We're looking through 8 crystals of space group P-1 for a band gap of 0.94 eV, with a tolerance of 0.20 eV. The band gap of each candidate is calculated with r2SCAN+D3(BJ) in VASP as we go. These calculations start from structures relaxed earlier with another method, namely PBE+D3(BJ).

The table gives the mean atomic mass for all the candidates, known beforehand.

```
candidate   mean atomic mass (u)
NaH4C3N3O4                  11.3
In2SeS                      85.2
NaBH8O7                      9.1
Sn3Se4S2                    81.8
Mg2ZnCdCl8                  42.5
KBH8O7                      10.0
RbBH8O7                     12.7
LiBH8O7                      8.1
```

Here is what guides the choice: among crystals of space group P-1, a higher mean atomic mass mostly goes with a smaller band gap, going by earlier results.

First up is RbBH8O7, at 4.48 eV. The value is too high. A crystal with a higher mean atomic mass is taken next, Sn3Se4S2 (81.8 u), and gives 0.84 eV. So the search is over, since this crystal is the one being looked for.